Target: a surface energy of 0.367 J/m² within 0.070 J/m². Candidates: 14 films with (11-20) faces. Calculations: PBE, VASP, one at a time. For each candidate, the mean nearest-neighbour distance is already available from earlier calculations:

```json
[
  {"candidate": "TiSiC2(11-20)", "crystal structure": "P3m1", "film": "9.7 Å", "mean nearest-neighbour distance (Å)": 1.889},
  {"candidate": "CoPdO2(11-20)", "crystal structure": "R-3m", "film": "5.7 Å", "mean nearest-neighbour distance (Å)": 1.890},
  {"candidate": "AlInCu2O4(11-20)", "crystal structure": "P-3m1", "film": "4.7 Å", "mean nearest-neighbour distance (Å)": 1.872},
  {"candidate": "MgFeB4(11-20)", "crystal structure": "P6/mmm", "film": "9.0 Å", "mean nearest-neighbour distance (Å)": 1.914},
  {"candidate": "BiSb(11-20)", "crystal structure": "R3m", "film": "4.5 Å", "mean nearest-neighbour distance (Å)": 3.010},
  {"candidate": "VWCN(11-20)", "crystal structure": "R3m", "film": "9.1 Å", "mean nearest-neighbour distance (Å)": 1.988},
  {"candidate": "Zn3Ag(11-20)", "crystal structure": "P-6m2", "film": "8.6 Å", "mean nearest-neighbour distance (Å)": 2.642},
  {"candidate": "GaAlSb2(11-20)", "crystal structure": "R3m", "film": "4.4 Å", "mean nearest-neighbour distance (Å)": 2.645},
  {"candidate": "Ru(11-20)", "crystal structure": "hcp", "film": "8.2 Å", "mean nearest-neighbour distance (Å)": 2.598},
  {"candidate": "MgCdSeS(11-20)", "crystal structure": "P3m1", "film": "4.2 Å", "mean nearest-neighbour distance (Å)": 2.449},
  {"candidate": "RhAgO2(11-20)", "crystal structure": "R-3m", "film": "6.2 Å", "mean nearest-neighbour distance (Å)": 2.034},
  {"candidate": "Al2AsP(11-20)", "crystal structure": "P3m1", "film": "4.0 Å", "mean nearest-neighbour distance (Å)": 2.340},
  {"candidate": "AlGa2In2As5(11-20)", "crystal structure": "R3m", "film": "6.3 Å", "mean nearest-neighbour distance (Å)": 2.531},
  {"candidate": "Y2Pt2BiSb(11-20)", "crystal structure": "R3m", "film": "9.4 Å", "mean nearest-neighbour distance (Å)": 2.791}
]
```

Earlier results for films with (11-20) faces show that those with a larger mean nearest-neighbour distance mostly have a lower surface energy. This guides the choice among the candidates. The first candidate is BiSb(11-20). Its surface energy: 0.228 J/m². Too low, so a crystal with a smaller mean nearest-neighbour distance is next: GaAlSb2(11-20), with mean nearest-neighbour distance 2.645 Å. It gives 0.407 J/m². This crystal is the one sought, and the search ends.